### Selecting from crystals of space group Im-3 by formation energy

Which of 11 crystals of space group Im-3 has a formation energy of −1.079 eV/atom, within 0.040 eV/atom? We compute the formation energy one candidate at a time with PBE in VASP 6.6.1. Below are the volumes per atom of the candidates, as found in earlier calculations.

| candidate | volume per atom (Å³) |
|---|---|
| Y12InNi6 | 24.19 |
| LaRu4Sb12 | 24.31 |
| DyFe4P12 | 13.84 |
| BaCu3Ru4O12 | 10.74 |
| CaFe4Sb12 | 22.87 |
| WO3 | 14.09 |
| SrFe4Sb12 | 23.04 |
| Nd12Mn6Ga | 26.49 |
| DyFe4Sb12 | 22.65 |
| ErNi4Ge12 | 17.32 |
| BaFe4Sb12 | 23.26 |

Following earlier results for crystals of space group Im-3, in which a larger volume per atom mostly came with a higher formation energy, the choice is made accordingly. First up is LaRu4Sb12: −0.348 eV/atom. Too high. Next is ErNi4Ge12, with the smaller volume per atom of 17.32 Å³, giving −0.177 eV/atom. The result for ErNi4Ge12 moved away from the target, against the rule of thumb, so the volume per atom is not all that counts. The search continues. Since the value is too high, we pick BaCu3Ru4O12 with its smaller volume per atom (10.74 Å³) and obtain −1.052 eV/atom. That matches −1.079 eV/atom within tolerance, and this crystal is the one looked for, found after three runs.